For ScAl2Ga3N6 (Cm), we search for the share of Ga replaced by In that brings the lattice parameter b to 3.21 Å within 0.01 Å. Each run is an r2SCAN calculation in VASP. For this question the available settings are 0, 33.3, 66.7 and 100 %. Intermediate values cannot be run.

A first run at 66.7 % yields 3.33 Å. The value is above the target. With only one point we cannot tell the direction, so we try 100 % next and get 3.38 Å. That took us further from the target, so the next run is at 0 % instead, giving 3.21 Å. With this result inside the tolerance, the search is complete. It took three runs in total.